Goal: the share of Sb replaced by As where AlGaInSb3 (Imm2)'s density comes to 4.74 g/cm³, within 0.01 g/cm³. Calculations are done with MACE-MPA-0 in MACE. We can run the calculation at 0, 33.3, 66.7, 83.3 and 100 % only.

The first run is at 83.3 %. It gives 4.80 g/cm³. Too high, and one run gives no direction. A second run follows at 66.7 %. It gives 4.88 g/cm³.

Draw a straight line through the last two results. It meets the target near 96 %. So the next run is at 100 %, which gives 4.74 g/cm³. The result is close enough to 4.74 g/cm³. The search ends after three runs.